The target was a pressure of −9.1 GPa, within 0.4 GPa, for ScAl3 (Cu3Au type), to be reached by choosing the isotropic strain. The calculations were done with r2SCAN in the unnamed code. The settings open to the runs were limited to -3.47, +0.62, +4.29 and +4.86 %.

The first calculation was done at −3.47 % and gave 12.3 GPa.

The last value was too high. The next setting, +4.29 %, was taken from the side indicated by the fact that compressing the lattice raises the pressure, and the run gave −9.1 GPa.

This met the target within the tolerance. In all, two runs were made.